Using PET-OMat-S in UPET 0.3.1, we calculated the Debye temperature of one candidate at a time, looking among 12 crystals of space group C2/m for a value of 193 K within 20 K. Each candidate's volume per atom had been calculated earlier. The values were as follows.

| candidate | volume per atom (Å³) |
|---|---|
| Sc5ZrN6 | 11.612 |
| Mg3Sn2PbSe6 | 24.845 |
| ScBiN2 | 14.342 |
| Fe4Co2NiPt | 11.994 |
| NaLiS2 | 19.233 |
| AlIn2Cu3O6 | 12.768 |
| Sc2GaIn2N5 | 11.839 |
| Au2As2P | 22.121 |
| TaCo5 | 11.781 |
| SrScGa8 | 20.367 |
| Hf2Ta3 | 19.752 |
| ZnCd2C3N6 | 12.779 |

The choice was guided by earlier results for crystals of space group C2/m: among them, a larger volume per atom mostly came with a lower Debye temperature.

The first candidate was ScBiN2, whose Debye temperature came out as 441 K. Being too high, the result led to the choice of SrScGa8, a crystal with a larger volume per atom of 20.367 Å³, which yielded 233 K. Treating the last two results as lying on a straight line suggested a volume per atom of about 21.526 Å³, so Au2As2P, with 22.121 Å³, was calculated next, yielding 188 K. The result was within the tolerance of the target, which identified this crystal as the one sought.